Which of the 9 crystals that contain titanium has a density of states near the Fermi level of 0.42 states/eV per atom, within 0.01 states/eV per atom, is found by calculating candidates in turn with HISS in the unnamed plane-wave code. The structures used here are those relaxed with r2SCAN. For each candidate, the mean atomic mass is already available:

| candidate | structure | mean atomic mass (u) |
|---|---|---|
| Ti3Sn | Pmmn | 66 |
| Ti2SiN | P6_3/mmc | 34 |
| HfTi3N4 | Pmmm | 47 |
| Ti2InN | R3m | 56 |
| TiTaAl6 | P4/mmm | 49 |
| HfTi2WSi4 | Pmm2 | 71 |
| Ti2AlN | R3m | 34 |
| Ti3MoN4 | Pmmm | 37 |
| ZrTi3N4 | Pmmm | 36 |

The choice is guided by earlier results for crystals that contain titanium: in these, a higher mean atomic mass mostly comes with a higher density of states near the Fermi level.

1. The first candidate is HfTi3N4. Its density of states near the Fermi level comes out at 0.28 states/eV per atom.
2. Too low. Next is a crystal with a higher mean atomic mass, namely Ti3Sn (66 u), which gives 0.72 states/eV per atom.
3. The linear estimate from the last two results is a mean atomic mass of about 53 u. The closest remaining candidate is Ti2InN, at 56 u, which gives 0.40 states/eV per atom.

The search ends without a match. From the results so far and the rule that guided the search, the wanted crystal should have a mean atomic mass between 56 u and 66 u, but none of the untried candidates falls in that interval. The closest result was that of Ti2InN, at 0.40 states/eV per atom.